For Cu3Ag3Sn2 (R3m), the volume per atom depends on the pressure. The aim is to find the setting that gives 16.085 Å³ within a tolerance of 0.040 Å³, and r2SCAN calculations in VASP 6.6.1 are used for this. The settings at which a calculation may be performed are restricted to 0, 1.5, 3, 4.5 and 6 GPa.

The search is begun at 0 GPa, where 16.537 Å³ is found. The next setting is fixed by the observation that pressure lowers the volume per atom. As the present value is too high, the run is made at 3 GPa. It gives 16.096 Å³. Since this lies within the tolerance, no further run is needed.